### Searching over pressure for a target density in NaLaZr2O6 (P4/mmm)

For NaLaZr2O6 (P4/mmm), we look for the pressure that gives a density of 5.247 g/cm³ (within 0.009 g/cm³). Calculations with PBE in Quantum ESPRESSO 7.5 will tell us. The available settings are 0, 2, 4 and 6 GPa. No values in between can be computed here.

We start at 0 GPa. The result is 5.179 g/cm³. We are too low at the moment. Recall that pressure raises the density. This points us to 2 GPa, which gives 5.244 g/cm³. This is close enough to the target of 5.247 g/cm³. We stop here.